### Finding the share of Ti replaced by Cr at which Ti2CuS4 (spinel) reaches a wanted lattice parameter a

For Ti2CuS4 (spinel), we ask which share of Ti replaced by Cr gives a lattice parameter a of 9.9655 Å, with a tolerance of 0.0080 Å, and answer it with SevenNet-0 runs in SevenNet 0.13.0. Runs can be performed at 0, 25, 50, 75 and 100 %, but not at any intermediate setting.

Starting at 0 %, we obtain 10.0222 Å. Starting from an extreme setting, the first result came out too high. This leaves the settings on one side only, and the next run, with 50 %, yields 9.9624 Å.

This matches the target of 9.9655 Å within the tolerance, so the search ends. To hit 9.9655 Å exactly, interpolation suggests a setting of about 47.4 %.